### Crystals that contain silver: search by bulk modulus

The goal is a bulk modulus of 112.5 GPa, within 3.0 GPa, among 15 crystals that contain silver. We calculate candidates one by one with MACE-MPA-0 in MACE 0.3.16.

The table below lists the volume per atom of each candidate from earlier calculations.

| candidate | volume per atom (Å³) |
|---|---|
| CoCu2Ag (P6/mmm) | 16.6 |
| AlGaAg2Se4 (I-4) | 25.6 |
| TiAlAg2 (P4/mmm) | 16.8 |
| Ni3Ag3Sn2 (P-6m2) | 16.1 |
| AgAuSb3 (C2) | 25.6 |
| NaTa2AgO6 (R3) | 12.4 |
| Ag6AsPO6 (R3) | 14.4 |
| In2Ag2Te3Se (Fmm2) | 33.5 |
| ZnCuAgSnS4 (I-4) | 22.0 |
| Y3Zn2Ag (P4/mmm) | 23.4 |
| Zn2GaAgS4 (Ama2) | 21.3 |
| CeCuAgGe2 (I-4m2) | 19.2 |
| In8AgAu (C222) | 25.8 |
| Mn3Al5Ag2 (P4/mmm) | 14.6 |
| InAg6Sn (P4/mmm) | 19.3 |

For crystals that contain silver, earlier results link a larger volume per atom to a lower bulk modulus in most cases, and we pick candidates accordingly. We start with AlGaAg2Se4, which gives 48.3 GPa. The result is too low. Next comes NaTa2AgO6, whose volume per atom is smaller at 12.4 Å³, and it yields 135.6 GPa. A straight line through the last two results puts the target at a volume per atom of about 15.9 Å³. Of the crystals left, Ni3Ag3Sn2 comes nearest, with 16.1 Å³. It gives 99.9 GPa. Fitting a straight line to the last two results gives about 14.8 Å³ for the volume per atom. The closest candidate left is Mn3Al5Ag2 (14.6 Å³), which yields 111.9 GPa. This crystal meets the target of 112.5 GPa, so the search ends after four runs.